Biaxial strain in the (110) plane as a handle on the density of Cs2SiCl2F4 (I4/mmm)

We look for the biaxial strain in the (110) plane at which Cs2SiCl2F4 (I4/mmm) has a density of 3.622 g/cm³, within 0.004 g/cm³, using r2SCAN in VASP 6.6.1. Runs are possible only at the following settings: -1, -0.5, 0, +0.5 and +1 %.

At −1 %, the first result is 3.666 g/cm³. Our value is too high. It is known that stretching a crystal usually lowers its density. Following that, we try −0.5 % and obtain 3.643 g/cm³. A straight line through the two latest results hits the target at about −0.04 %. The closest setting is 0 %, with a result of 3.620 g/cm³. That is within the tolerance, which ends the search after three runs.